## Formation energy across crystals that contain titanium: finding a crystal with a set value

The task is to find, among 13 crystals that contain titanium, a crystal whose formation energy is -0.307 eV/atom within 0.040 eV/atom. Each candidate is computed in turn with PET-OMat-S in UPET 0.3.1. The mean nearest-neighbour distance of each candidate is known from earlier calculations and is listed in the table below.

| candidate | structure | mean nearest-neighbour distance (Å) |
|---|---|---|
| ZrTiNbN3 | I4mm | 2.155 |
| TiAlCoNi | P4mm | 2.528 |
| ZrTiC2 | P-3m1 | 2.259 |
| TiTaSiGe | Pmn2_1 | 2.614 |
| TiNbCo6 | P4/mmm | 2.535 |
| TiCrMo2B4 | Amm2 | 2.047 |
| TiSnS4 | Cmmm | 2.455 |
| RbTiPBr2 | P-6m2 | 2.691 |
| Ti4CrFe2Ni | R3m | 2.543 |
| TiAl4Co6Mo | I4/mmm | 2.484 |
| Li2TiAu | P4/mmm | 2.682 |
| Ti8CN3 | Cmmm | 2.084 |
| Zr2TiMoN4 | P3m1 | 2.234 |

To guide the choice, we use a trend from earlier results for crystals that contain titanium: those with a larger mean nearest-neighbour distance mostly have a higher formation energy.

The first candidate is ZrTiC2, whose formation energy comes out as -0.836 eV/atom.

To bring the value up, the next candidate has a larger mean nearest-neighbour distance: TiAlCoNi (2.528 Å). It returns -0.522 eV/atom.

As the value falls short of the target, the next candidate should have a larger mean nearest-neighbour distance. This is TiTaSiGe, at 2.614 Å, which gives -0.330 eV/atom.

With this crystal the search ends after three runs.